# Volume per atom of Li4Ti2SiGeO10 (P-4m2) versus biaxial strain in the (001) plane: search for a target value

Runs with PBEsol in VASP 6.6.1 determine at which biaxial strain in the (001) plane the volume per atom of Li4Ti2SiGeO10 (P-4m2) comes to 10.491 Å³, within 0.005 Å³. Runs can be made at 0, +1.2, +2.4 and +3.6 % and at no other settings.

We start at +1.2 % and obtain 10.456 Å³. The current value is too low, and stretching a crystal usually gives it more volume. The search therefore moves to +3.6 %, which yields 10.514 Å³. Fitting a straight line to the last two runs puts the target near +2.6 %. At +2.4 %, the nearest available setting, the result is 10.488 Å³. This is within tolerance of the target, 10.491 Å³, and the search ends after three runs.